Among 11 crystals of space group Pm that contain selenium, the aim is a lattice parameter a of 6.8935 Å within 0.0200 Å. Candidates are calculated one after another with Stillinger-Weber in LAMMPS.

Already available for all candidates is the mean atomic mass, listed here.

```
candidate     mean atomic mass (u)
Zn8Te3Se3S2                   75.4
Zn8TeSe3S4                    63.5
ZnCd7TeSe3S4                  84.1
Cd8Se3S5                      81.0
Cd4Se3S                       89.8
Cd5TeSe3S                     95.9
Zn3HgSeS3                     71.5
ZnCd2HgSe4                   100.8
Zn8SeS7                       51.7
Cd3HgTe2Se2                  118.9
Cd3HgSeS3                     89.1
```

Among crystals of space group Pm that contain selenium, a higher mean atomic mass has mostly gone with a larger lattice parameter a in earlier results, and the search uses this as a guide.

The search begins with Cd5TeSe3S, which gives 7.4637 Å. Since the result is too high, the next candidate has a lower mean atomic mass. Zn8TeSe3S4, with 63.5 u, gives 6.8873 Å. The target of 6.8935 Å is met within the tolerance by this crystal, and no further candidates are needed.